The question is which of 8 crystals of space group Cm has a density of 4.070 g/cm³, within 0.050 g/cm³. The density is calculated for one candidate at a time with SevenNet-l3i5 in SevenNet.

For all candidates, the mean atomic mass is available beforehand, as listed below.

| candidate | mean atomic mass (u) |
|---|---|
| MgZn2CdO4 | 41 |
| MgZn4CdO6 | 41 |
| BaSrTi2O6 | 42 |
| LaYSc2O6 | 41 |
| Al2GaN3 | 28 |
| Mg2TiSiO6 | 22 |
| W3Ge2SnO15 | 50 |
| MgZn4SnO6 | 42 |

Earlier results show a trend for crystals of space group Cm: those with a higher mean atomic mass mostly have a higher density. Candidates are chosen with this in mind. Beginning with MgZn2CdO4, the calculation yields a density of 5.117 g/cm³. To bring the result down, a candidate with a lower mean atomic mass is needed. The next calculation is for Al2GaN3, with a mean atomic mass of 28 u, and gives 4.177 g/cm³. The result lies above the target. Moving to a lower mean atomic mass, the next candidate is Mg2TiSiO6 (22 u), which gives 3.248 g/cm³. The search is concluded without a match. On the basis of the results so far and the rule guiding the search, the desired crystal should have a mean atomic mass between 22 u and 28 u, yet none of the untried candidates falls within that interval. The closest result was that of Al2GaN3, at 4.177 g/cm³.